# Finding the biaxial strain in the (0001) plane that gives In2S3 (R-3m) a chosen maximum zone-centre phonon frequency without LO shift

Runs with PBE+D3(BJ) in VASP are used to find the biaxial strain in the (0001) plane that brings the maximum zone-centre phonon frequency without LO shift of In2S3 (R-3m) to 290.23 cm⁻¹, within 1.00 cm⁻¹. The choice is limited to -1.5, -0.75, 0, +0.75 and +1.5 %, since runs are possible only there.

Starting at 0 %, the value is 288.07 cm⁻¹. Too low, but a single run gives no direction. A second run at +1.5 % gives 278.60 cm⁻¹. The step moved away from the target. Going to the other side, at -0.75 %, gives 292.82 cm⁻¹. No setting meets the target of 290.23 cm⁻¹. It lies between the results for -0.75 % and 0 %, and the closer of these is 0 % with 288.07 cm⁻¹. Linear interpolation places the target near -0.34 %.